### Worked solution: matching the minimum direct gap of CdTe (zinc blende) by choice of pressure

Here I determine the pressure at which CdTe (zinc blende) reaches a minimum direct gap of 2.058 eV, within 0.010 eV, by calculation with TASK in VASP. I did not relax the structures again, as this had been done beforehand with r2SCAN. Only the following settings can be computed: 0, 1, 2, 3 and 4 GPa.

At 0 GPa I obtain 1.912 eV. Starting from the extreme setting gave a value that is too low, so I move inward to 1 GPa. The result is 1.988 eV. A straight line through the last two runs reaches the target at about 1.9 GPa. The nearest available setting is 2 GPa, which gives 2.058 eV. That is close enough to the target of 2.058 eV, and I stop.

The following table gathers the runs in sequence, from the first to the last.

| pressure (GPa) | minimum direct gap (eV) |
|---|---|
| 0 | 1.912 |
| 1 | 1.988 |
| 2 | 2.058 |